**Finding a target transverse speed of sound among crystals that contain germanium**

The task is to find, among 9 crystals that contain germanium, a crystal whose transverse speed of sound is 2.63 km/s within 0.05 km/s. I run PET-OMat-S+D3(BJ) in UPET for one candidate after another.

From earlier calculations I already know the mean nearest-neighbour distance of every candidate:

| candidate | structure | mean nearest-neighbour distance (Å) |
|---|---|---|
| Hf5GeN8 | R-3m | 2.0805 |
| Mg2Ge2SbAs3 | C2 | 2.5072 |
| MgGeSbAs | I2_12_12_1 | 2.5524 |
| MgCdGe2P4 | I-4 | 2.3814 |
| Ca6GeO8 | Fm-3m | 2.1840 |
| Sr6GeO8 | Fm-3m | 2.2836 |
| Hf2GeN4 | Imma | 2.0337 |
| SrScGeH | P-6m2 | 2.4317 |
| Si3Ge4Pb | Amm2 | 2.4378 |

To pick candidates, I rely on what earlier results show for crystals that contain germanium: those with a larger mean nearest-neighbour distance mostly have a lower transverse speed of sound. For Ca6GeO8, the first candidate, I get a transverse speed of sound of 4.53 km/s. Too high. The next candidate should have a larger mean nearest-neighbour distance, so I pick MgGeSbAs (2.5524 Å), which gives 2.09 km/s. A straight line through the last two results puts the target at a mean nearest-neighbour distance of about 2.4709 Å. Of the candidates left, Si3Ge4Pb comes nearest (2.4378 Å), and it gives 2.56 km/s. From a linear estimate through the last two results, I expect the target near a mean nearest-neighbour distance of 2.4207 Å. The closest remaining candidate is SrScGeH, at 2.4317 Å. It yields 2.65 km/s. It matches the target of 2.63 km/s within the tolerance, so this is the crystal I was looking for.